Screening crystals that contain rhenium for a target formation energy

Which of 11 crystals that contain rhenium reaches a formation energy of -0.1538 eV/atom, within 0.0300 eV/atom? To answer this, I computed the formation energy of one candidate at a time with r2SCAN+D3(BJ) in VASP.

From earlier calculations, I compiled the volume per atom of all candidates, as listed below.

```
candidate,volume per atom (Å³)
Re2TeSeS2 (P3m1),20.0
ReMo3Se3S5 (P3m1),18.7
ReMo3Se2S6 (P3m1),18.3
ReWSe2S2 (P3m1),19.1
ReMo3S8 (P-6m2),17.8
NbRe3Se3S5 (P3m1),19.3
NbReWSnS8 (Pmm2),19.5
Ti2ReWS8 (Pmm2),18.3
ReSnSe2S2 (P3m1),21.5
TaReTe2S2 (P-6m2),21.1
Ta2ReMoS8 (Pmm2),18.5
```

Among crystals that contain rhenium, a larger volume per atom has in earlier calculations mostly gone together with a higher formation energy, and I relied on this to choose the next candidate.

1. I began with NbReWSnS8 and found a formation energy of -0.6286 eV/atom.
2. That is too low. Moving to a larger volume per atom, I calculated ReSnSe2S2, whose volume per atom is 21.5 Å³, and found -0.1615 eV/atom.

This matches the target of -0.1538 eV/atom within the tolerance, so the search ended here after two runs.